# A target electron affinity among films that contain oxygen

Which of 9 films that contain oxygen has an electron affinity of 8.38 eV, within 0.10 eV? The electron affinity is calculated with PBE in Quantum ESPRESSO 7.5, one candidate at a time. The table lists the band gap for each candidate, taken from earlier calculations.

\begin{tabular}{lrrr}
\hline
candidate & crystal structure & film & band gap (eV) \\
\hline
TeO3(11-20) & R-3c & 12.6 Å & 0.18 \\
CaMnO3(100) & Pnma & 10.7 Å & 0.35 \\
HfTiO4(001) & C2/m & 19.6 Å & 3.15 \\
SnO2(100) & Pbcn & 4.8 Å & 1.35 \\
Mg3ZnO4(100) & I4/mmm & 4.3 Å & 2.28 \\
ZnSnO3(100) & C2/m & 19.0 Å & 0.57 \\
ZnCdO2(11-20) & P3m1 & 6.9 Å & 0.92 \\
Zn2CdO3(100) & C2 & 10.2 Å & 0.74 \\
MgSiO3(001) & C2/c & 7.4 Å & 2.60 \\
\hline
\end{tabular}

For films that contain oxygen, earlier results show that the electron affinity is mostly smaller when the band gap is larger, so the next candidate is chosen with that in mind. The search starts with ZnSnO3(100), which gives 5.54 eV. That is too low, so a crystal with a smaller band gap comes next: TeO3(11-20), with 0.18 eV. It gives 8.40 eV. Its result matches the target of 8.38 eV within the tolerance, and the search stops after two runs.